# Finding the biaxial strain in the (10-10) plane that gives AlInS3 (P6_3/mmc) the right density

Calculations with PBEsol in VASP are used to track down the biaxial strain in the (10-10) plane at which the density of AlInS3 (P6_3/mmc) comes to 3.803 g/cm³, allowing a margin of 0.007 g/cm³. Because runs can only be performed at -2, -1, 0, +1 and +2 %, the question comes down to choosing among these settings.

At 0 %, the opening run comes out at 3.872 g/cm³. It is known that stretching a crystal usually lowers its density. Since the value found so far is too high, the search shifts accordingly to +2 %, where the result is 3.802 g/cm³. With that, the target of 3.803 g/cm³ is met within the tolerance, and two runs turned out to be enough. Interpolation suggests that precisely 3.803 g/cm³ corresponds to a setting of about +1.97 %.